# Screening crystals that contain molybdenum for a specified maximum atomic spin moment

Sought: one of 13 crystals that contain molybdenum with a maximum atomic spin moment of 0.890 μB, within 0.090 μB. Candidates are calculated one at a time with r2SCAN in VASP 6.6.1.

The density of states near the Fermi level of each candidate, known from earlier calculations, is listed below.

```
candidate      structure  DOS within 0.2 eV of the Fermi level (states/eV per atom)
Ba2FeMoO6          Fm-3m                                                       0.18
Sr2WMoO6           Fm-3m                                                       0.20
Al2FeCo4Mo          R-3m                                                       0.32
Tl2MoCl6           Fm-3m                                                       0.63
CoNiMo2             P3m1                                                       0.92
Co5IrWMo            Amm2                                                       0.53
Co2MoGe          Heusler                                                       0.31
AlFe2Mo          Heusler                                                       0.81
Ag2Mo               Immm                                                       0.69
NiMoSi      half-Heusler                                                       0.44
Ba2WMoO6           Fm-3m                                                       0.15
ZrCr2MoN4           P3m1                                                       0.36
Co6WMo             P-6m2                                                       0.61
```

The choice is guided by earlier results for crystals that contain molybdenum: a higher density of states near the Fermi level usually comes with a smaller maximum atomic spin moment.

First candidate: Tl2MoCl6. Its maximum atomic spin moment comes out as 1.748 μB.

This is too high, so the next candidate has a higher density of states near the Fermi level: AlFe2Mo, with 0.81 states/eV per atom. It gives 0.630 μB.

The last two results, joined by a straight line, suggest a density of states near the Fermi level of about 0.77 states/eV per atom. The nearest candidate still available is Ag2Mo at 0.69 states/eV per atom. It gives 0.894 μB.

The result is within the tolerance. This crystal is the one sought, found after three runs.